To find, among 11 sheets that contain selenium, the one with a minimum direct gap of 4.44 eV, within 0.09 eV, I calculated the candidates one by one using r2SCAN+rVV10 in the unnamed code. Each candidate's mean nearest-neighbour distance was already available from earlier calculations, and the table below lists them.

```
candidate              form  mean nearest-neighbour distance (Å)
PtSn2Se3S3     single layer                                2.517
BiSbSe3        single layer                                2.855
PbSeO3         single layer                                1.819
GeSb2Te2Se2    single layer                                2.850
Ga2Bi2Te2SeS3  single layer                                2.613
Ga3SeS2        single layer                                2.352
SnSb2Te2Se2    single layer                                2.896
In2SeS         single layer                                2.553
MoSe2              2 layers                                2.527
GaIn3Se3S      single layer                                2.521
GeBi2Te3Se     single layer                                2.960
```

For sheets that contain selenium, earlier results show the mean nearest-neighbour distance and minimum direct gap mostly move in opposite directions: where the mean nearest-neighbour distance is larger, the minimum direct gap is mostly smaller. That guided the choice.

1. My first choice was GeSb2Te2Se2, and its minimum direct gap turned out to be 0.69 eV.
2. This was too low, which called for a smaller mean nearest-neighbour distance. I chose PbSeO3 at 1.819 Å, and the result was 4.46 eV.

That makes this crystal the one being looked for, and the search stops here.